We determine the biaxial strain in the (0001) plane for which the density of MoS2 (P6_3/mmc) equals 5.043 g/cm³ within 0.010 g/cm³, and we do so by running vdW-DF-C09 calculations in SIESTA. We can only run the calculations at -1, 0, +1 and +2 %.

At 0 %, our first run yields 5.120 g/cm³.

The current value is too high, and stretching a crystal usually lowers its density. The next setting is therefore +1 %. It returns 5.040 g/cm³.

The search stops here, with two runs in total, because this value matches 5.043 g/cm³ closely enough.

Interpolation between the runs places the exact value of 5.043 g/cm³ at about +0.96 %.